To find which of 11 crystals that contain nitrogen has a minimum direct gap of 2.853 eV within 0.200 eV, I calculated the minimum direct gap for one candidate at a time with r2SCAN in Quantum ESPRESSO 7.5. The crystal structures were relaxed beforehand with PBEsol, not with the method used for these values. The table below gives the known mean atomic mass of each candidate.

```
candidate	structure	mean atomic mass (u)
TaNbN2	Imm2	75.5
BN	wurtzite	12.4
Ba3PN	Pm-3m	91.4
AlBPN	P3m1	20.7
LiNO2	Imm2	13.2
B4PN3	P-43m	14.5
AlN	WC type	20.5
NaNO2	Imm2	17.2
Si3N4	P6_3/m	20.0
Sr3NCl3	Pm-3m	54.7
YAl2N3	Cmc2_1	30.8
```

For crystals that contain nitrogen, previous results suggest that the mean atomic mass and the minimum direct gap tend to move in opposite directions. So a candidate with a higher mean atomic mass is likely to have a smaller minimum direct gap.

Starting with Si3N4, the result is 5.203 eV. Too high. A higher mean atomic mass should help, so Sr3NCl3 is next, with a mean atomic mass of 54.7 u, and it gives 1.503 eV. The result is below the target, so I moved to a crystal with a lower mean atomic mass, namely YAl2N3 (30.8 u). That gives 2.946 eV. So this crystal is the one, found after three runs.